The target is a mean nearest-neighbour distance of 2.454 Å for WP (Pnma), within 0.001 Å. I varied the thickness of a film with (100) faces and calculated each setting with PET-OMat-S in UPET. The settings available to me are 5.7, 8.5, 11.4 and 14.2 Å, and nothing in between.

I started at 8.5 Å. That gives 2.460 Å.

That is too high. One run doesn't show which way to go, so I made a second one at 5.7 Å. It gives 2.454 Å.

This is close enough to 2.454 Å. The search ends after two runs.